We want to find which of 11 films with (010) faces that contain silicon has a work function of 3.574 eV, within 0.080 eV. We calculate the work function for one candidate at a time with PBE in the unnamed plane-wave code. The following table shows the mean nearest-neighbour distance of the candidates, which earlier calculations provide.

```
candidate,crystal structure,film,mean nearest-neighbour distance (Å)
GdScSi2(010),Amm2,12.5 Å,2.6505
Pd2SiGe(010),Pmc2_1,18.8 Å,2.4707
Ni2Pd2PtSi2Ge(010),–,"12 Å, Pt at the surface",2.3707
Ba5SrAl4Si4(010),–,"10 Å, Sr at the surface",2.8786
WMoSi2Ge2(010),Cm,6.6 Å,2.5811
TiSi(010),Cmmm,16.8 Å,2.6410
Pt2SiGe(010),Pmc2_1,12.2 Å,2.4196
PtSi(010),Pnma,3.6 Å,2.4490
Ba5LaAl4Si4(010),–,"10 Å, La at the surface",2.8618
Ni2SiGe(010),Pmc2_1,17.2 Å,2.3083
W2Si3Ge(010),Amm2,11.5 Å,2.5586
```

Among films with (010) faces that contain silicon, a larger mean nearest-neighbour distance mostly goes with a smaller work function, according to earlier results. This guides which candidate I pick next.

The first candidate is PtSi(010), and its work function is 5.033 eV. Because the result is too high, we move to a larger mean nearest-neighbour distance and choose Ba5LaAl4Si4(010) (2.8618 Å). Its result is 2.988 eV. To raise the result, we look for a crystal with a smaller mean nearest-neighbour distance. GdScSi2(010), at 2.6505 Å, gives 3.596 eV. That is close enough to 3.574 eV, and the search ends with this crystal.